Problem: find the strain along [001] under uniaxial stress at which the density of Fe2Co3Pt3 (P-4m2) reaches 13.916 g/cm³ within 0.009 g/cm³. The density is calculated with PBE in VASP. The set of permitted settings is restricted to -2.4, -1.2, 0, +1.2 and +2.4 %.

Run 1: at 0 %, result 13.835 g/cm³.

The setting -1.2 % is chosen next, since the value so far is too low and stretching a crystal usually lowers its density. The calculation at -1.2 % gives 13.877 g/cm³.

From the last two runs a linear estimate gives about -2.3 %, so the next run is at -2.4 %, the nearest setting to it. It returns 13.915 g/cm³.

With this result the target of 13.916 g/cm³ is reached within the tolerance, and the search stops.